The task is to determine the biaxial strain in the (001) plane that brings the in-plane stress of ZrTi3Si3Ge (Pm) to 3.172 GPa ± 0.600 GPa, by calculations with MACE-MPA-0 in MACE. The accessible settings are limited to -2.4, -1.2, +1.2 and +2.4 %.

Starting at −2.4 %, the calculation returns −5.838 GPa. It is established that more stretching needs more tensile stress. With the value so far too low, the search continues at −1.2 %. The result is −2.895 GPa. A straight line through the last two runs reaches the target at about +1.3 %. The nearest available setting is +1.2 %, which gives 2.795 GPa. This meets the tolerance. The search is complete.